Matching a required lattice parameter a within a set of crystals of space group Pmmn that contain aluminium

We are looking for a lattice parameter a of 3.11 Å, within 0.05 Å, among 9 crystals of space group Pmmn that contain aluminium. The lattice parameter a is calculated for one crystal at a time, with PBEsol in GPAW. We already know the mean atomic mass of every candidate, as listed below.

```
candidate  mean atomic mass (u)
TiAl2                        34
TiAl2N3                      24
AlCu                         45
ScAlN2                       25
YAlN2                        36
AlCu3                        54
Al4CuIr                      61
Li2Al3Ag3                    52
AlAg                         67
```

Earlier results for crystals of space group Pmmn that contain aluminium show that those with a higher mean atomic mass mostly have a larger lattice parameter a. We use this to guide the choice.

Our first calculation is for TiAl2N3, and it gives a lattice parameter a of 2.89 Å. Since the result is too low, TiAl2 comes next. Its mean atomic mass of 34 u is higher. The calculation gives 3.09 Å. This crystal fits the target, and the search is done.